## Selecting among films that contain iodine by electron affinity

The aim is to find, among 12 films that contain iodine, one whose electron affinity equals 2.9 eV within 0.1 eV. Candidates are calculated one at a time with PBEsol, using GPAW. Earlier calculations provide the mean nearest-neighbour distance of each candidate, listed as follows.

```
candidate,crystal structure,film,mean nearest-neighbour distance (Å)
LiI(110),rock salt,12.8 Å,2.8157
CaICl(111),–,"8 Å, I at the surface",2.9695
Cs2KI3(001),–,"10 Å, Cs at the surface",3.5022
BaI2(001),Pnma,21.1 Å,3.4479
Mg2AsI(11-20),R3m,6.6 Å,2.5807
Cs2NaScI6(110),Fm-3m,16.8 Å,3.0941
Cs3I2Br(100),Cmmm,12.6 Å,3.7518
CsPbI3(010),Pnma,4.8 Å,3.1315
MgZnPI(11-20),P3m1,4.3 Å,2.3720
Tl3IBr2(11-20),P-6m2,6.8 Å,3.1214
BaIF(100),P4/nmm,4.6 Å,2.8470
CsBaI3(010),Pnma,7.9 Å,3.4194
```

For films that contain iodine, earlier results indicate that the electron affinity is mostly smaller where the mean nearest-neighbour distance is larger. This trend guides the search.

The calculation begins with Cs2NaScI6(110) and yields 3.6 eV.

Since the result exceeds the target, the next candidate has a larger mean nearest-neighbour distance. This is CsBaI3(010) (3.4194 Å), which gives 2.0 eV.

A straight line through the last two results puts the target at a mean nearest-neighbour distance of about 3.2364 Å. Of the remaining candidates, CsPbI3(010) comes nearest (3.1315 Å), and it gives 2.9 eV.

This crystal meets the target, and no further candidates are examined.